Which biaxial strain in the (0001) plane gives TlSbPBr (R3m) the wanted mean nearest-neighbour distance

At which biaxial strain in the (0001) plane does TlSbPBr (R3m) have a mean nearest-neighbour distance of 2.8456 Å, within 0.0010 Å? The calculations below, done with PET-OMAD-S in UPET 0.3.1, answer this. The available settings for runs are -0.8, 0, +0.8 and +1.6 %, and no others.

At 0 %, the first run gives 2.8546 Å.

The value so far is too high. Since stretching a crystal usually moves its atoms apart, the next run was -0.8 %, which gave 2.8453 Å.

That is close enough to 2.8456 Å, so no further runs are needed.